The search covers 11 crystals that contain vanadium and looks for a formation energy of −0.5986 eV/atom within 0.0900 eV/atom. Each candidate is calculated in turn with vdW-DF-C09 in SIESTA. The following table gives the mean atomic mass of every candidate, known in advance.

```
candidate,structure,mean atomic mass (u)
VWTe2Se2,P-6m2,108.0
VWTe2Se2,P3m1,108.0
V3MoO8,Cm,31.4
VWO4,P-6m2,49.8
LuVS4,I4_1/amd,59.0
TaVO5,P-1,44.6
V2CN,P4/mmm,32.0
VWC2,Pmm2,64.7
NbV2IrO8,C2/m,42.9
TaVC,P3m1,81.3
VMoC,P3m1,53.0
```

Within crystals that contain vanadium, candidates with a higher mean atomic mass have mostly shown a higher formation energy in earlier results, which directs the selection. First, TaVO5 is calculated. Its formation energy is −2.8149 eV/atom. Since the value is too low, the next candidate is VWTe2Se2 (P-6m2), whose mean atomic mass is higher (108.0 u). Result: −0.3876 eV/atom. The result lies above the target, so the search moves to a lower mean atomic mass. TaVC, at 81.3 u, gives −0.5797 eV/atom. This crystal is the match, found after three runs.